We want to find the thickness of a film with (10-10) faces at which the electron affinity of PbS (P6_3mc) reaches 4.025 eV, within 0.030 eV. We answer this with calculations using HSE06 in VASP 6.6.1. The relaxation of the structures was done beforehand, with PBE. Only the following settings are possible for the runs: 3.6, 7.1, 10.7 and 14.2 Å.

The first result, at 7.1 Å, is 3.918 eV. This is below the target. We cannot yet tell which way to move. A second run at 10.7 Å gives 3.944 eV.

We moved in the right direction but did not reach the target. So we continue to 14.2 Å. The result is 4.019 eV. This result is within the tolerance. The search took three runs in total.